To find the crystal among 13 crystals of four elements whose volume per atom is 16.41 Å³, within 0.50 Å³, the candidates were calculated one by one with SevenNet at the SevenNet-0 level.

Since the mean atomic mass is already available for every candidate, it is given in the following table.

```
candidate    structure  mean atomic mass (u)
Mg2TiCrO6       P4/mmm                  24.4
Ti2NbAl5Co4         Pm                  46.6
Ba2CaHf3O9       P-3m1                  66.3
HfTiSn2O6       P4/mmm                  56.0
Ti2NbAlC2         P3m1                  39.9
MnCu2SnSe4       I-42m                  77.1
Zn3In2GeO8          Cm                  44.7
SiGe2SnO8           P3                  35.0
InCu2BO4           I-4                  39.6
Ti2PdRuGe4          Pm                  74.2
Zr4ZnGeC2        P-6m2                  65.9
Ba2TlReO6        Fm-3m                  76.1
MoSn3TeS7          R3m                  67.0
```

Since earlier results for crystals of four elements show that a higher mean atomic mass generally comes with a larger volume per atom, this was used as a guide in the search.

I started with Ba2CaHf3O9, and its volume per atom comes out as 14.50 Å³. Since the result is too low, I chose a crystal with a higher mean atomic mass next, namely Ba2TlReO6 (76.1 u), and it gives 17.58 Å³. From a linear estimate based on the last two results, the target lies at a mean atomic mass of about 72.4 u. I therefore chose Ti2PdRuGe4, the nearest remaining candidate with 74.2 u, which gives 16.22 Å³. This is close enough to the target of 16.41 Å³, so this crystal is the one that was sought, found after three runs.